Screening single layers by in-plane Young's modulus

Using SIESTA 5.4.2 with WC, we calculate the in-plane Young's modulus of 8 single layers, one at a time, looking for a value of 130 N/m within 2 N/m. For each candidate the mean nearest-neighbour distance is known from earlier work, and the values are shown below.

<table>
<tr><th>candidate</th><th>mean nearest-neighbour distance (Å)</th></tr>
<tr><td>CdCl2</td><td>2.64</td></tr>
<tr><td>BN</td><td>1.46</td></tr>
<tr><td>BSb</td><td>2.16</td></tr>
<tr><td>NbS2</td><td>2.47</td></tr>
<tr><td>BP</td><td>1.88</td></tr>
<tr><td>WTeSe</td><td>2.62</td></tr>
<tr><td>MoSeS</td><td>2.46</td></tr>
<tr><td>BAs</td><td>1.96</td></tr>
</table>

Earlier results for single layers show that those with a larger mean nearest-neighbour distance mostly have a lower in-plane Young's modulus, and we use this to guide the choice. First, WTeSe is calculated, giving an in-plane Young's modulus of 108 N/m. The result is below the target, so we move to a crystal with a smaller mean nearest-neighbour distance. We choose NbS2 (2.47 Å), which gives 93 N/m. Against expectation, the result for NbS2 is further from the target. This shows that the mean nearest-neighbour distance alone does not determine the outcome. We continue the search. Since the value is too low, we try BSb, whose mean nearest-neighbour distance is smaller at 2.16 Å. The result is 87 N/m. The result for BSb moved away from the target, against the rule of thumb, so the mean nearest-neighbour distance is not all that matters. The search continues. To bring the value up, we pick a crystal with a smaller mean nearest-neighbour distance: BP, at 1.88 Å. This gives 129 N/m. BP meets the target with 129 N/m, after four runs.